Our question is which of 10 crystals that contain arsenic has an estimated Vickers hardness equal to 3.66 GPa, within a tolerance of 0.10 GPa. We answer it by calculating one candidate at a time, with PBE in the unnamed plane-wave code.

The following table gives the formation energy for every candidate. These values were obtained in earlier calculations.

| candidate | formation energy (eV/atom) |
|---|---|
| Al2Ga2Sb3As (Pm) | -0.2074 |
| In4AsP3 (P-43m) | -0.2366 |
| GaAs (zinc blende) | -0.3524 |
| In3AsP2 (I-4m2) | -0.2354 |
| GaIn3Sb2As2 (Fmm2) | -0.1716 |
| In6Sb2AsP3 (P31m) | -0.1533 |
| Al2AsP (R3m) | -0.5554 |
| AlGaSbAs (R3m) | -0.2713 |
| AlGa2InAs4 (Cm) | -0.3412 |
| Al5GaSb2As4 (Cm) | -0.3517 |

Among crystals that contain arsenic, a higher formation energy has mostly gone together with a lower estimated Vickers hardness in earlier results. This helps us decide which candidate to try next.

To begin with, we calculate Al5GaSb2As4 and find an estimated Vickers hardness of 5.39 GPa.

Because this is too high, the next run is for In6Sb2AsP3, a crystal with a higher formation energy (-0.1533 eV/atom). It yields 3.60 GPa.

Since the value lies within the tolerance, this is the crystal we set out to find. In total the search required two runs.